## Searching among crystals of space group R3m that contain carbon for a wanted density

We search 8 crystals of space group R3m that contain carbon for a density of 11.87 g/cm³, within 0.20 g/cm³, running PBE in GPAW for one candidate at a time.

Below, each candidate appears with its mean atomic mass, which is already known.

```
candidate  mean atomic mass (u)
HfTiC2                       63
SrLi4TeC                     36
HfNbCN                       74
NbSiC2                       36
Hf7NbC4                     116
ZrTaC2                       74
NbSi3Ge3C                    51
TaNbSiC                      78
```

Earlier results for crystals of space group R3m that contain carbon point to a trend. A higher mean atomic mass mostly comes with a higher density, so we pick candidates accordingly.

1. The calculation for HfNbCN, our first candidate, gives a density of 10.66 g/cm³.
2. That's too low, so next is a crystal with a higher mean atomic mass: TaNbSiC, at 78 u. It gives 9.17 g/cm³.
3. With TaNbSiC, the value moved the wrong way despite the guide, which shows that the mean atomic mass does not decide everything. We carry on. Because the result is too low, Hf7NbC4 is calculated next. Its mean atomic mass of 116 u is higher, and it yields 11.77 g/cm³.

This is the crystal we were looking for, so the search ends here.